Which of 10 crystals of space group Pm-3 has a density of states near the Fermi level of 1.531 states/eV per atom, within 0.020 states/eV per atom? Runs with PBEsol in Quantum ESPRESSO test one candidate at a time. For each candidate, earlier calculations provide the mean nearest-neighbour distance. These values are listed below.

\begin{tabular}{lr}
\hline
candidate & mean nearest-neighbour distance (Å) \\
\hline
V6FeAu & 2.34 \\
AgPtMo6 & 2.55 \\
PtIrMo6 & 2.54 \\
Nb6InSn & 2.68 \\
V6FePt & 2.36 \\
Nb6GaPb & 2.61 \\
CoPtW6 & 2.51 \\
Nb6AlPt & 2.62 \\
Nb6InCd & 2.69 \\
Ta6AuPd & 2.64 \\
\hline
\end{tabular}

Among crystals of space group Pm-3, a larger mean nearest-neighbour distance mostly goes with a higher density of states near the Fermi level, according to earlier results. We use this to choose the next candidate.

1. Nb6InSn is calculated first. The density of states near the Fermi level is 1.470 states/eV per atom.
2. The result is too low. Next is a crystal with a larger mean nearest-neighbour distance: Nb6InCd, with 2.69 Å. It gives 1.519 states/eV per atom.

It meets the target of 1.531 states/eV per atom within the tolerance. The search stops after two runs.